**Finding the right band gap among crystals that contain gallium**

Calculations with PBE0@PBE in GPAW, made one candidate at a time, are used to find which of 11 crystals that contain gallium reaches a band gap of 2.10 eV, within 0.10 eV. The structures used here come from an earlier relaxation with PBEsol, a different method from the one used for the values. For every candidate, the mean atomic mass is known in advance:

```json
[
  {"candidate": "Al2GaSb3", "structure": "Imm2", "mean atomic mass (u)": 81.5},
  {"candidate": "Y2Al3GaN6", "structure": "Cm", "mean atomic mass (u)": 34.4},
  {"candidate": "Al2GaInN4", "structure": "P3m1", "mean atomic mass (u)": 36.8},
  {"candidate": "Ga4As3P", "structure": "Pc", "mean atomic mass (u)": 66.8},
  {"candidate": "Al5GaP6", "structure": "Pm", "mean atomic mass (u)": 32.5},
  {"candidate": "Al3Ga5N8", "structure": "Cm", "mean atomic mass (u)": 33.9},
  {"candidate": "Al2Ga3InN6", "structure": "Cm", "mean atomic mass (u)": 38.5},
  {"candidate": "Al4GaInAs6", "structure": "P3m1", "mean atomic mass (u)": 61.8},
  {"candidate": "AlGaIn2As2P2", "structure": "Pm", "mean atomic mass (u)": 67.3},
  {"candidate": "AlGa2N3", "structure": "Cm", "mean atomic mass (u)": 34.7},
  {"candidate": "Ga2O3", "structure": "C2/c", "mean atomic mass (u)": 37.5}
]
```

Earlier results for crystals that contain gallium show that those with a higher mean atomic mass mostly have a smaller band gap, which helps to guide the choice.

We start with Al2GaSb3, which gives 1.94 eV.

That is too low, so the next candidate should have a lower mean atomic mass: AlGaIn2As2P2, with 67.3 u. It gives 1.75 eV.

Contrary to the rule of thumb, AlGaIn2As2P2 takes us further from the target, a reminder that the mean atomic mass is not the whole story. We carry on. Since the value is below the target, a crystal with a lower mean atomic mass comes next. Al4GaInAs6, whose mean atomic mass is 61.8 u, yields 2.09 eV.

That settles it: this is the crystal that meets the target of 2.10 eV.